## Finding the pressure at which Sr2Al5Ga3 (P2) reaches a target lattice parameter a

To locate the pressure at which Sr2Al5Ga3 (P2) attains a lattice parameter a of 6.196 Å within 0.008 Å, we performed PBEsol calculations in GPAW at several settings. Only the settings 0, 1, 2, 3 and 4 GPa are admissible in the runs, which means that the search proceeds over these values alone.

We begin at 0 GPa, where the calculation yields 6.213 Å.

As the current result is too high and pressure usually shortens the lattice parameters, the search continues on the side this indicates, with 1 GPa. That run gives 6.174 Å. No setting reaches the target of 6.196 Å within the tolerance. The results for the neighbouring settings 0 GPa and 1 GPa lie on either side of it, and 0 GPa, with 6.213 Å, is the closer one. A straight line through both results crosses the target at approximately 0.4 GPa.